The task is to find, among 10 crystals of space group R3m, one with a maximum zone-centre phonon frequency without LO shift of 263.9 cm⁻¹ ± 20.0 cm⁻¹. The candidates are calculated one after another with PET-OMat-S in UPET 0.3.1. Earlier calculations have already determined the bulk modulus of each candidate. These values are listed here.

| candidate | bulk modulus (GPa) |
|---|---|
| HfNb4C2N3 | 268.76 |
| ZrHf2N2 | 188.02 |
| Al4GaP5 | 80.71 |
| Y2Pt2BiSb | 94.08 |
| Si3Ge5Sn2 | 57.72 |
| CrCuAsBr | 50.55 |
| Ti2AlNi2P | 139.69 |
| YGaIn3N5 | 119.77 |
| AlGa2BN4 | 201.26 |
| WSi4C5 | 212.51 |

Among crystals of space group R3m, earlier results show a common trend: the higher the bulk modulus, the higher the maximum zone-centre phonon frequency without LO shift, in most cases. This trend directs the search. For Ti2AlNi2P, chosen first, the result is 348.3 cm⁻¹. The value is too high. Moving to a lower bulk modulus, we calculate YGaIn3N5, whose bulk modulus is 119.77 GPa, and obtain 632.8 cm⁻¹. The result for YGaIn3N5 moved away from the target, contrary to the rule of thumb. The bulk modulus is therefore not all that determines the result. The search continues. A candidate with a lower bulk modulus should bring the value down. The next one is CrCuAsBr, whose bulk modulus is 50.55 GPa, and it gives 276.6 cm⁻¹. Since this value is within the tolerance of the target, the crystal is the one sought, found after three runs.